Finding the pressure at which Ga7Te10 (R32) reaches a target lattice parameter c

For Ga7Te10 (R32), the pressure is sought at which the lattice parameter c comes to 17.12 Å, with a tolerance of 0.05 Å. Each run is a PET-MAD-S 1.6 calculation in UPET. Calculations are available only at 0, 2, 4, 6 and 8 GPa.

At 6 GPa, the starting point, the value is 17.25 Å. So far the value is too high. It is known that pressure usually shortens the lattice parameters. The next run accordingly used 8 GPa and obtained 17.09 Å. The target of 17.12 Å is met at 8 GPa, where the value is 17.09 Å. The search required two runs. The runs, interpolated, suggest that exactly 17.12 Å corresponds to about 7.62 GPa.